We have been determining, by calculation with PBEsol in GPAW, which strain along [001] under uniaxial stress gives HgTe (zinc blende) a volume per atom of 34.58 Å³ to within 0.01 Å³. Our runs are restricted to 0, +0.8, +1.6 and +2.4 %, which means any answer must come from among these points.

The first run, at 0 %, gave 34.49 Å³. Since stretching a crystal usually gives it more volume, and the value found so far was too low, the search shifted to +0.8 %, where the result was 34.54 Å³. A straight line through the last two runs reaches the target at about +1.44 %. The nearest available setting is +1.6 %, and the run there gave 34.58 Å³. That is close enough to the target of 34.58 Å³, and no further runs were needed.